Calculations with PET-OMat-S in UPET, one candidate at a time, are to find which of 15 crystals that contain tantalum has a shear modulus of 120.01 GPa within 7.00 GPa. The following table gives, for each candidate, the volume per atom obtained in earlier calculations.

| candidate | structure | volume per atom (Å³) |
|---|---|---|
| Ta3WN4 | P2/m | 10.72 |
| Ta3CrCN3 | Pm | 10.40 |
| TaNi3 | I4/mmm | 12.31 |
| TiTa2CN2 | P-3m1 | 10.58 |
| TiTa2Nb2WN6 | P-6 | 11.33 |
| TaNb2Co3 | Cm | 14.42 |
| Ta2NbN3 | P6_3/mmc | 10.99 |
| TaNb7N8 | P-6m2 | 10.91 |
| TaNbW2 | C2/m | 17.11 |
| TiTaO4 | Pnc2 | 11.37 |
| TaNbSi2 | P4/mmm | 17.21 |
| TiTaSi3Ge | C222 | 14.90 |
| TaRuN2 | P6_3/mmc | 10.37 |
| TaNi2Si | P4mm | 12.84 |
| Ta2NbN3 | P-3m1 | 10.99 |

Among crystals that contain tantalum, a larger volume per atom has mostly come with a lower shear modulus in earlier results, which guides the selection. Starting with Ta3WN4, the result is 209.29 GPa. Since the result is too high, TaNb2Co3 is taken next, with its larger volume per atom of 14.42 Å³. It gives 33.44 GPa. A straight line through the last two results puts the target at a volume per atom of about 12.60 Å³. Of the crystals left, TaNi2Si comes nearest, at 12.84 Å³, and gives 36.63 GPa. This result is too low, so a crystal with a smaller volume per atom is taken next: TaNb7N8, with a volume per atom of 10.91 Å³. It gives 176.67 GPa. Drawn through the last two results, a straight line meets the target at a volume per atom of about 11.69 Å³. Nearest among those left is TiTaO4, at 11.37 Å³. It yields 75.77 GPa. The last two results, joined by a straight line, point to a volume per atom of about 11.17 Å³. Of the remaining crystals, TiTa2Nb2WN6, with 11.33 Å³, is closest and gives 156.04 GPa. The results so far, together with the rule that guided the search, place the volume per atom of the wanted crystal between 11.33 Å³ and 11.37 Å³, yet no untried candidate falls in that interval. The closest result, 156.04 GPa, belongs to TiTa2Nb2WN6, and the search ends here after six runs.